Finding the biaxial strain in the (001) plane at which HfTaNb2C4 (C2/m) reaches a target density

For HfTaNb2C4 (C2/m), the biaxial strain in the (001) plane is sought at which the density comes to 10.914 g/cm³, with a tolerance of 0.020 g/cm³. Each run is a MACE-MPA-0 calculation in MACE. Calculations are available only at -3, -2, -1 and 0 %.

At 0 %, the starting point, the value is 10.610 g/cm³.

So far the value is too low. It is known that stretching a crystal usually lowers its density. The next run accordingly used −1 % and obtained 10.756 g/cm³.

A linear estimate from the last two runs places the target near −2.1 %. The closest setting that can be used is −2 %, and it yields 10.902 g/cm³.

This lies within the tolerance, and the search ends after three runs.